# Films that contain sulfur screened for a given electron affinity

This search looked among 9 films that contain sulfur for one with an electron affinity of 4.57 eV, within 0.08 eV, calculating one candidate after another with PBEsol in GPAW with local orbitals. The structures used here came from an earlier relaxation with r2SCAN. Each candidate's band gap, known from previous calculations, is shown in the table below.

| candidate | crystal structure | film | band gap (eV) |
|---|---|---|---|
| HfTiS4(010) | Cmmm | 8.4 Å | 0.3 |
| Cd3SeS2(100) | Imm2 | 8.4 Å | 1.6 |
| CdS(10-10) | wurtzite | 10.7 Å | 1.4 |
| Zn2BeS3(11-20) | P3m1 | 7.3 Å | 3.0 |
| BaMoS4(001) | I4_1/a | 4.1 Å | 1.7 |
| ZrHfS4(100) | I-4m2 | 10.1 Å | 0.8 |
| Cd2SeS(100) | Pmn2_1 | 8.4 Å | 1.5 |
| ZnGa2S4(101) | I-42m | 18.6 Å | 1.8 |
| Pb3Se2S(11-20) | P-3m1 | 4.3 Å | 1.6 |

Previous results for films that contain sulfur indicated that the electron affinity mostly fell as the band gap rose, those with a larger band gap having a smaller electron affinity. The search followed this.

The search began with Cd3SeS2(100), which gave 4.40 eV. The value was below the target. A smaller band gap was needed, and Cd2SeS(100), at 1.5 eV, gave 4.39 eV. Against the rule of thumb, Cd2SeS(100) took the result further from the target. The band gap was clearly not the only factor, and the search continued. Being too low, the result pointed to a smaller band gap. CdS(10-10) (1.4 eV) was calculated next and gave 4.60 eV. That result was within the tolerance, and the search among the crystals ended with this one.